A crystal with a target density among crystals that contain oxygen

Which of 10 crystals that contain oxygen has a density of 11.41 g/cm³, within 0.04 g/cm³? I worked through them one at a time with PBE calculations in GPAW 26.7.0.

Here are the candidates with their known mean atomic mass:

| candidate | structure | mean atomic mass (u) |
|---|---|---|
| Mg2In2O5 | P6_3/mmc | 39.80 |
| SrZrAl2O6 | P4/mmm | 32.88 |
| ZnGeO2 | P-4m2 | 42.50 |
| Sr2SnO4 | I4/mmm | 51.14 |
| HfTi3O8 | P2/m | 37.51 |
| CaZrO3 | Imma | 35.86 |
| KClO3 | Pnma | 24.51 |
| PtO2 | Pnnm | 75.69 |
| Mg2ZnCdO4 | P4mm | 36.30 |
| Ca2TaAlO6 | P4/mmm | 38.41 |

Earlier results for crystals that contain oxygen suggest that the density is mostly higher when the mean atomic mass is higher. That guided my choice.

1. I began with KClO3. Its density comes out at 2.17 g/cm³.
2. To bring the value up, PtO2 is chosen for its higher mean atomic mass (75.69 u). Result: 11.40 g/cm³.

This crystal is the one I was searching for.